At what share of Ga replaced by Al does the density of Ga2AsP (P2_1/m) reach 3.34 g/cm³, to within 0.09 g/cm³? We answer this with calculations using PBEsol in the unnamed code. It should be borne in mind that the computations are limited to 0, 25, 62.5, 75 and 100 %.

At 25 % the calculation gives 4.28 g/cm³. Too high so far. To learn which way the value moves, we add a run at 62.5 %, which yields 3.62 g/cm³. A linear estimate from the last two runs puts the target at roughly 78 %. The nearest setting we can use is 75 %, and there the result is 3.40 g/cm³. The value is now close enough to 3.34 g/cm³, and no further runs are needed.